Finding a target longitudinal speed of sound among crystals that contain niobium

The question here is which of 15 crystals that contain niobium reaches a longitudinal speed of sound of 5.4 km/s, within 0.1 km/s. Candidates are calculated one after the other with PET-MAD-S 1.6, using UPET.

For each candidate, the mean nearest-neighbour distance is already known from previous calculations. These values are listed below.

```
candidate            mean nearest-neighbour distance (Å)
NbMoN2 (P-3m1)                                      2.20
Ti3Nb2Al11 (P4mm)                                   2.76
Ti2NbGe6 (C222)                                     2.64
TaNbMo2 (P2/m)                                      2.78
NbGe2 (I4/mmm)                                      2.78
NbWCO (Pmma)                                        2.12
Ta5NbC3 (Cm)                                        2.19
TaNb3N5 (Cm)                                        2.11
TaNb2 (cubic Laves)                                 2.85
Ti2NbN3 (Immm)                                      2.11
TaNbC2 (P3m1)                                       2.23
Li2NbBiO6 (R3)                                      1.96
NbMo3 (Cmmm)                                        2.73
Nb2F (Fmmm)                                         2.07
Nb3W (Fm-3m)                                        2.84
```

Among crystals that contain niobium, earlier results suggest that the longitudinal speed of sound mostly falls as the mean nearest-neighbour distance rises. The search uses this to choose the next candidate. The search starts with Nb3W, whose longitudinal speed of sound turns out to be 4.0 km/s. The last result is too low, so a crystal with a smaller mean nearest-neighbour distance is next: Ti2NbGe6, whose mean nearest-neighbour distance is 2.64 Å. It gives 5.7 km/s. A linear estimate from the last two results places the target near a mean nearest-neighbour distance of 2.68 Å. The closest remaining candidate is NbMo3, at 2.73 Å. It gives 5.3 km/s. This crystal meets the target of 5.4 km/s, which ends the search.